Our question is this: which strain along [010] under uniaxial stress brings the transverse strain of GaIn3SbP3 (Pm) to 0.27 %, to within 0.03 %? To find out, we run calculations with LDA in CP2K. One practical point before we go on: calculations can be done only at -1, -0.5, +0.5 and +1 %.

The calculation at +0.5 % comes first and gives -0.12 %.

Our result is too low, so we need to move the setting. We know that a crystal that is stretched in one direction usually shrinks across it. That points us to -1 %, which gives 0.27 %.

That is close enough to the target of 0.27 %, so the search stops here after two runs.